A target minimum direct gap among crystals that contain zinc

Calculations with PBEsol in VASP are run on one candidate at a time to find which of 13 crystals that contain zinc has a minimum direct gap of 1.9 eV, within 0.1 eV.

For every candidate, the mean atomic mass is known in advance and is listed in the following table.

<table>
<tr><th>candidate</th><th>mean atomic mass (u)</th></tr>
<tr><td>NaZnP (P4/nmm)</td><td>39.78</td></tr>
<tr><td>MgZn2O3 (Cc)</td><td>33.84</td></tr>
<tr><td>Zn2GaAgTe4 (I-42m)</td><td>102.34</td></tr>
<tr><td>ZnHF (half-Heusler)</td><td>28.46</td></tr>
<tr><td>Zn2CdSe3 (P6_3mc)</td><td>80.01</td></tr>
<tr><td>SrZn3O4 (R-3m)</td><td>43.47</td></tr>
<tr><td>Zn3Cd5Se7S (R3m)</td><td>83.94</td></tr>
<tr><td>SrZn2P2 (P-3m1)</td><td>56.07</td></tr>
<tr><td>KZn2BO3F2 (R32)</td><td>29.63</td></tr>
<tr><td>Mg2Zn5CdO8 (Cm)</td><td>38.49</td></tr>
<tr><td>ZnCd3Se4 (P2_1)</td><td>89.81</td></tr>
<tr><td>ZnSiP2 (I-42d)</td><td>38.85</td></tr>
<tr><td>MgZn6O7 (R3m)</td><td>37.76</td></tr>
</table>

Since earlier results for crystals that contain zinc show that those with a higher mean atomic mass mostly have a smaller minimum direct gap, the mean atomic mass served as a guide in choosing the next candidate.

The first candidate is NaZnP, which gives 0.9 eV.

Since the value lies below the target, the search moves to a lower mean atomic mass and takes ZnHF (28.46 u), which yields 1.9 eV.

With this the search ended, since this crystal meets the target of 1.9 eV, after two runs in total.